Finding the biaxial strain in the (001) plane that gives TiNbMoSi6 (P2) the wanted mean nearest-neighbour distance

The question here is which biaxial strain in the (001) plane gives TiNbMoSi6 (P2) a mean nearest-neighbour distance of 2.53 Å, within 0.01 Å, and we settled it with PBEsol calculations in VASP. The available runs are restricted to 0, +0.75, +1.5 and +2.25 %, and intermediate settings were not computed.

Starting at +2.25 %, we obtain 2.58 Å. The value so far is too high, and since stretching a crystal usually moves its atoms apart, the next run moved to +1.5 %, which gave 2.56 Å. The change was in the right direction but too small, and the next run, at +0.75 %, goes further. It gives 2.55 Å. Since the value moved toward the target without reaching it, we went on to 0 %, which yields 2.53 Å. This lies within the tolerance around the target of 2.53 Å, so the search ends after four runs.